### Matching a target band gap in ZrSe2 (R-3m) through the biaxial strain in the (0001) plane

Here the goal is a band gap of 1.135 eV for ZrSe2 (R-3m), within 0.020 eV, and the setting to vary is biaxial strain in the (0001) plane. All runs use HSE06+D3 in VASP. The available runs are at -1.5, -0.75, 0, +0.75 and +1.5 %, and computing at any other setting was not possible.

A first run at 0 % yields 0.945 eV. To see which way to go from a value that is too low, a second run at -1.5 % is needed. It gives 0.728 eV. Linearly, the last two runs point to about +1.31 %. I used +1.5 %, the nearest setting, and got 1.140 eV. Close enough: the result is within tolerance, and three runs were needed in total.